This search determined the biaxial strain in the (0001) plane at which the density of NiAgAsCl (R3m) equalled 6.21 g/cm³ within 0.01 g/cm³, using PET-MAD-S 1.6 in UPET 0.3.1. Only the settings -1.5, -0.75, 0, +0.75 and +1.5 % were open to calculation.

At 0 %, the starting point, the result was 6.34 g/cm³.
The value so far was too high. Since stretching a crystal usually lowers its density, the next run used +1.5 %, which gave 6.21 g/cm³.
This lay within the tolerance, and no further settings were tried.